Here is the search for a c-axis phonon-limited resistivity at 300 K of 4 μΩ cm, within 1 μΩ cm, among 12 crystals that contain gold. The c-axis phonon-limited resistivity at 300 K was calculated for one candidate at a time, with PBEsol in the unnamed code.

The table below gives the Drude plasma energy for each candidate, taken from earlier calculations.

```
candidate  structure  Drude plasma energy (eV)
InAu2Pd         P3m1                       6.3
Ag2AuPd        P-6m2                       7.2
AgAu5            R32                       8.1
Na2Au         I4/mcm                       5.9
InAuPdSb        P3m1                       5.9
CoAuSn4       P4/mmm                       5.0
CsAu2         P6/mmm                       3.9
Ag2AuSn        P-3m1                       8.4
In2Cu2Au        P3m1                       6.8
LiAuGe      P6_3/mmc                       6.5
InCuAuSn        P3m1                       7.3
InAu2         I4/mcm                       6.6
```

Past results for crystals that contain gold show the Drude plasma energy and c-axis phonon-limited resistivity at 300 K moving in opposite directions for the most part, with a higher Drude plasma energy generally meaning a lower c-axis phonon-limited resistivity at 300 K. That shaped the order of the search.

InCuAuSn was calculated first and gave a c-axis phonon-limited resistivity at 300 K of 11 μΩ cm.

That is too high, so the next candidate had a higher Drude plasma energy: AgAu5, at 8.1 eV. It gave 4 μΩ cm.

This crystal fits the target, so no further candidates needed checking.